# Matching a wanted effective electron mass within crystals of three elements

Which of 13 crystals of three elements has an effective electron mass of 0.614 mₑ, within 0.040 mₑ? We calculate the effective electron mass one candidate at a time with LDA in GPAW 26.7.0. The crystal structures had been relaxed with PBE before these calculations.

Earlier calculations give the band gap of each candidate:

| candidate | structure | band gap (eV) |
|---|---|---|
| Be3HgS4 | P3m1 | 0.8 |
| HfGeO4 | Cmmm | 1.3 |
| SrMgCl4 | R-3m | 3.4 |
| Ti2N2O | Cmc2_1 | 2.0 |
| TiSiO4 | Pnc2 | 2.1 |
| GeSnO4 | P-42_1m | 0.5 |
| ZrHfO4 | P4/mmm | 3.1 |
| SrPb2Cl6 | I4/mmm | 1.7 |
| ZnSnO3 | R32 | 0.9 |
| KTaO3 | cubic perovskite | 2.0 |
| Mg2ZnO3 | P-3m1 | 2.9 |
| Ga2Te2S | Cc | 0.6 |
| ZnGa2Te4 | I-4 | 0.9 |

In earlier results for crystals of three elements, the band gap and the effective electron mass mostly rose together, with a larger band gap matching a larger effective electron mass. This informs which candidate comes next.

Starting with SrPb2Cl6, we obtain 1.093 mₑ.

To bring the value down, the next candidate has a smaller band gap. This is ZnSnO3 at 0.9 eV, giving 0.167 mₑ.

The straight line through the last two results reaches the target at a band gap of about 1.3 eV. Next is HfGeO4, whose band gap of 1.3 eV is nearest, and the result is 0.318 mₑ.

The search ends without a match. From the results so far and the rule that guided the search, the wanted crystal should have a band gap between 1.3 eV and 1.7 eV, but none of the untried candidates lies in that range. The closest result was that of HfGeO4, at 0.318 mₑ.